Among 10 crystals of space group Cm, I want the one whose band gap comes to 4.073 eV within 0.200 eV. The band gap is calculated with PBEsol in GPAW 26.7.0, candidate by candidate.

Table of formation energy for the candidates, taken from earlier calculations:

```
candidate    formation energy (eV/atom)
LaAs3O8                         −1.5808
TaNbSb2As2                      −0.3833
CsSrBr3                         −2.1398
Al2In3As2P3                     −0.3268
HfWO5                           −2.6346
Nb3AsP2                         −0.9893
Y3ScSi6N8O6                     −2.1175
K2Cu2Br3Cl3                     −1.0560
Lu2NbAlO7                       −3.1981
CsRb3Se6                        −0.8080
```

My choice follows earlier results for crystals of space group Cm, in which a higher formation energy mostly came with a smaller band gap.

First candidate: TaNbSb2As2. Its band gap comes out as 0.000 eV. That is below the target. I move to a lower formation energy and take HfWO5 (−2.6346 eV/atom), which gives 0.779 eV. Too low, so next a crystal with a lower formation energy: Lu2NbAlO7, at −3.1981 eV/atom. It gives 4.089 eV. That is the one. I stop here.